**Searching indium-doped crystals for a wanted change in volume per atom**

I looked for a crystal among 14 indium-doped crystals with a change in volume per atom of 1.38 % within 0.10 %, calculating one candidate at a time with PET-MAD-S 1.6 in UPET.

For each candidate, the distance to the site's neighbours is known from previous calculations:

| candidate | crystal structure | defect | mean distance to neighbours (Å) |
|---|---|---|---|
| GaAlP2 | Cm | In-doped, cell of 32 atoms | 2.510 |
| LiAg2Sn | Heusler | In-doped, cell of 32 atoms | 2.848 |
| ZnAu2SnTe4 | I-42m | In-doped, cell of 32 atoms | 2.812 |
| Li2ZnGe | F-43m | In-doped, cell of 32 atoms | 2.785 |
| SnS2 | Fd-3m | In-doped, cell of 24 atoms | 2.637 |
| Si15Ge | Cm | In-doped, cell of 48 atoms | 2.573 |
| MgO | wurtzite | In-doped, cell of 36 atoms | 2.083 |
| TiNiSi2 | Pmmm | In-doped, cell of 32 atoms | 2.756 |
| MgZnO2 | P3m1 | In-doped, cell of 32 atoms | 2.076 |
| Pt7Ir | Cmmm | In-doped, cell of 32 atoms | 2.807 |
| Zn2Si2As3P | C2 | In-doped, cell of 48 atoms | 2.557 |
| Cu3AuSn4 | P2/m | In-doped, cell of 32 atoms | 2.768 |
| Ag3Au3Sn2 | P-6m2 | In-doped, cell of 24 atoms | 2.979 |
| TaSiC2 | P6_3mc | In-doped, cell of 32 atoms | 2.174 |

Earlier results for indium-doped crystals point to a rule that holds for most of them: a larger distance to the site's neighbours goes with a smaller change in volume per atom. The candidates were picked on that basis.

The search begins with In-doped MgO, whose change in volume per atom is 2.18 %. The value is too high, so a larger distance to the site's neighbours is needed. In-doped TaSiC2, at 2.174 Å, gives 3.00 %. Against the rule of thumb, In-doped TaSiC2 moved the value away from the target. The distance to the site's neighbours evidently does not decide alone. I continued from there. Since the value is too high, the next choice is In-doped Zn2Si2As3P, whose distance to the site's neighbours is larger at 2.557 Å. The result is 1.43 %. This is the crystal I was looking for, so the search ends here.